The aim is to find, among 12 crystals that contain iron, one with a net spin moment per atom of 1.68 μB, within 0.06 μB. Candidates are calculated one by one with PBE in PySCF 2.15.1.

Candidates and their density of states near the Fermi level, from prior calculations:

| candidate | DOS within 0.2 eV of the Fermi level (states/eV per atom) |
|---|---|
| FeCo (CsCl type) | 0.60 |
| FeCu3 (P4/mmm) | 0.59 |
| AlFe3 (Fm-3m) | 0.97 |
| FePt3 (Cu3Au type) | 0.99 |
| Mn3Fe3Sn2N2 (P-4m2) | 0.77 |
| Fe3Sn (Fm-3m) | 0.93 |
| Fe2CoNi (P4/mmm) | 1.16 |
| ZnFeNiSn (P4mm) | 0.67 |
| Fe3Si (Fm-3m) | 0.73 |
| FeRh (CsCl type) | 1.00 |
| GaFe3 (Fm-3m) | 1.02 |
| LaFeO3 (cubic perovskite) | 0.42 |

For crystals that contain iron, previous results link a higher density of states near the Fermi level to a larger net spin moment per atom in most cases, which informs the next choice.

The first candidate is Mn3Fe3Sn2N2, with a calculated net spin moment per atom of 1.22 μB. The result falls short of the target. Next is a crystal with a higher density of states near the Fermi level, AlFe3 (0.97 states/eV per atom), which gives 1.58 μB. A linear estimate from the last two results gives a density of states near the Fermi level of about 1.03 states/eV per atom. The closest remaining candidate is GaFe3 (1.02 states/eV per atom), which yields 1.66 μB. This is the crystal sought, and the search ends.